Searching among crystals of space group C2/m for a target Debye temperature

Which of these 9 crystals of space group C2/m has a Debye temperature of 560 K, within 20 K? To answer that, the candidates were calculated one at a time with PET-MAD-S 1.6 in UPET. The table below lists the mean nearest-neighbour distance for each candidate, as known from earlier calculations.

| candidate | mean nearest-neighbour distance (Å) |
|---|---|
| Sc2Al3GaIn2N8 | 2.118 |
| Zr6CN5 | 2.291 |
| Na2AlCoO4 | 2.019 |
| TiTa5C6 | 2.207 |
| Sc2Al3InN6 | 2.146 |
| Ag2Pt3 | 2.757 |
| Pb6Te2SeS3 | 3.036 |
| Ti2Nb3N5 | 2.121 |
| Zr4Hf2CN5 | 2.279 |

Among crystals of space group C2/m, a larger mean nearest-neighbour distance has mostly gone with a lower Debye temperature in earlier results. I used that to guide the choice. The search begins with Pb6Te2SeS3. Its Debye temperature is 187 K. The value is too low. Going to a smaller mean nearest-neighbour distance leads to Zr4Hf2CN5 at 2.279 Å, which gives 565 K. This crystal is the answer, since its result is within the tolerance of the target.